We want the volume per atom of Ni2Rh3Ru (C2/m) to come to 13.4 Å³, within 0.1 Å³, by changing the share of Rh replaced by Pt. Calculations with PBEsol in VASP 6.6.1 show when it does. The choice is limited to 0, 33.3, 66.7 and 100 %, the only settings at which runs can be made.

The first run, at 0 %, gives 12.6 Å³. The first result, taken at an end of the range, was too low. That leaves settings on one side only, so we go on with 66.7 %, which yields 13.1 Å³. The step helped but was too short. Continuing to 100 % gives 13.4 Å³. This meets the target within the tolerance, and the search ends.

Here are all the runs from this text, in the order they were carried out.

```
share replaced (%)  volume per atom (Å³)
0                                   12.6
66.7                                13.1
100                                 13.4
```